Finding the biaxial strain in the (0001) plane that gives CoAuSn2 (P3m1) a chosen density

In this part I wanted to find out at which biaxial strain in the (0001) plane the density of CoAuSn2 (P3m1) reaches 10.454 g/cm³, within 0.010 g/cm³. To answer this I ran calculations with PET-MAD-S 1.6 in UPET 0.3.1. The settings available to me were 0, +0.5, +1 and +1.5 %, and no others.

The first calculation was at 0 %, and the result was 10.516 g/cm³. Because stretching a crystal usually lowers its density, and my value was too high, I tried +1 % next and obtained 10.383 g/cm³. A linear estimate from the last two runs put the target at about +0.47 %. I could not use that value exactly, so I ran +0.5 % instead and obtained 10.452 g/cm³. Since this lies within the tolerance, I took it as the final result and stopped.